Target: volume per atom of TiO2 (rutile) at 11.6 Å³ ± 0.1 Å³. Variable: share of Ti replaced by Hf. Method PBEsol, program unnamed. Runs are available only at 0, 25, 50, 75 and 100 %.

Run 1, at 75 %: 11.9 Å³. Too high. One run does not show the direction, so a second run at 25 %: 10.9 Å³. From a linear fit to the last two runs, target near 60 %. Closest setting 50 % gives 11.4 Å³. Search ends without a match. The target, 11.6 Å³, falls between the results for the adjacent settings 50 % and 75 %, and both miss the tolerance. 50 % comes closest with 11.4 Å³. A straight line between them crosses the target near 60 %.

The runs so far are listed below in chronological order.

| share replaced (%) | volume per atom (Å³) |
|---|---|
| 75 | 11.9 |
| 25 | 10.9 |
| 50 | 11.4 |